This report follows a search among 12 crystals of space group Cmmm. The target is a volume per atom of 12.93 Å³ within 1.00 Å³, and we calculate each candidate with PBEsol in VASP.

We already know the mean atomic mass of all candidates, as the following table shows.

```
candidate	mean atomic mass (u)
BaCaZr2O6	46
SnPb3S4	109
InAu3	176
Zn2GeO4	38
NbVSe4	77
AlTl	116
La3Al2FeO9	45
SrY	88
FePt3	160
SrLi2TaNbS7	50
IrRuO4	60
Cs2Pb2I3Br3	130
```

The choice follows a trend from earlier results for crystals of space group Cmmm: where the mean atomic mass is higher, the volume per atom is mostly larger. For SnPb3S4, the first candidate, we get 25.20 Å³. Too high. We therefore turn to SrLi2TaNbS7, whose mean atomic mass is lower at 50 u, and obtain 19.63 Å³. The result is too high, so we move to a crystal with a lower mean atomic mass: Zn2GeO4, with 38 u. It gives 10.45 Å³. By linear estimate from the last two results, the target lies near a mean atomic mass of 41 u. The closest remaining candidate, La3Al2FeO9 at 45 u, gives 10.73 Å³. The result is too low, so we move to a crystal with a higher mean atomic mass: BaCaZr2O6, with 46 u. It gives 14.02 Å³. With five runs complete, we find no crystal that meets the goal of 12.93 Å³. The data and the guiding rule call for a mean atomic mass from 45 u to 46 u, and no untried candidate lies in that window. The closest we get is 14.02 Å³, for BaCaZr2O6.